This section looks for one among 8 crystals of space group P-42_1m that contain oxygen with a band gap of 0.893 eV, within 0.090 eV. Candidates are calculated one at a time with LDA in GPAW 26.7.0. The geometry of each crystal was relaxed beforehand, using PBEsol.

For each candidate, the known mean atomic mass is listed below.

\begin{tabular}{lr}
\hline
candidate & mean atomic mass (u) \\
\hline
TaNbO4 & 56.3 \\
MgTaNbO6 & 43.8 \\
GeSnO4 & 42.6 \\
TaMoO4 & 56.8 \\
TaVO4 & 49.3 \\
WO3 & 58.0 \\
TaWO4 & 71.5 \\
HfTiO4 & 48.4 \\
\hline
\end{tabular}

Among crystals of space group P-42_1m that contain oxygen, the mean atomic mass and the band gap mostly move in opposite directions. So a higher mean atomic mass points to a smaller band gap. This guides the next choice.

First, TaWO4 is calculated. The result is 0.000 eV. This lies below the target. A crystal with a lower mean atomic mass is tried next: WO3, at 58.0 u. The result is 0.887 eV. This crystal fits. Two runs were made in all.